### Which pressure gives ReMoS4 (P-6m2) the density we want

What pressure puts the density of ReMoS4 (P-6m2) at 6.92 g/cm³? Within 0.04 g/cm³ is good enough. We try settings one by one with PBE+D3(BJ) in VASP 6.6.1. Runs are possible at 0, 2, 4 and 8 GPa. That's the full list.

At 0 GPa, the result is 6.68 g/cm³. That's our starting point.
Our value is too low. Because pressure raises the density, the next step is 4 GPa. It gives 7.09 g/cm³.
The straight line through the last two results reaches the target near 2.3 GPa. So next is 2 GPa, the closest we have. That gives 6.91 g/cm³.
Close enough to 6.92 g/cm³. We can stop.